For GaCuW2O8 (C2/c), we search for the biaxial strain in the (100) plane that brings the density to 8.14 g/cm³. A result within 0.02 g/cm³ counts as a match. The method is PBEsol, and the program is VASP. Only the following settings are possible for the runs: -2, -1, 0, +1 and +2 %.

We start at +1 %. The result is 8.06 g/cm³.

It is known that stretching a crystal usually lowers its density. The current value is too low, so the next setting was 0 %. This run gave 8.14 g/cm³. So the target of 8.14 g/cm³ is met within the tolerance. It took two runs.